In this part I wanted to find out which of 14 crystals of four elements has an effective electron mass of 1.519 mₑ, within 0.040 mₑ. I calculated the effective electron mass for one candidate at a time with rev-vdW-DF2 in VASP 6.6.1. Before these calculations, I had relaxed the crystal structures with PBE.

For each candidate, the band gap is known from earlier calculations, as shown in the following table.

| candidate | structure | band gap (eV) |
|---|---|---|
| CaSn2PbO6 | P4/mmm | 1.19 |
| Y2Sc3AlN6 | Cm | 0.30 |
| YScGa4N6 | Cm | 2.52 |
| TiSnPb2O6 | P4mm | 2.06 |
| SiGeC2O8 | P1 | 4.07 |
| ScGa3In2N6 | Cm | 0.96 |
| Ba3Nb2ZnO9 | P-3m1 | 2.85 |
| NaLaHf2O6 | I-42m | 3.90 |
| NbAlPb2O6 | I4mm | 2.58 |
| ScAl3In2N6 | Cm | 1.67 |
| BaSrZr2O6 | Amm2 | 3.23 |
| NaLaZr2O6 | I-42m | 3.66 |
| YAl2In2N5 | Cm | 1.15 |
| MgZnPbS3 | Imm2 | 0.66 |

I chose the next candidate based on earlier results for crystals of four elements, where a larger band gap usually comes with a larger effective electron mass.

I started with Y2Sc3AlN6, which gave 0.243 mₑ.

To bring the result up, I went to NaLaHf2O6, which has a larger band gap (3.90 eV). Its result was 1.509 mₑ.

So this is the crystal I was searching for, and I stopped at this point.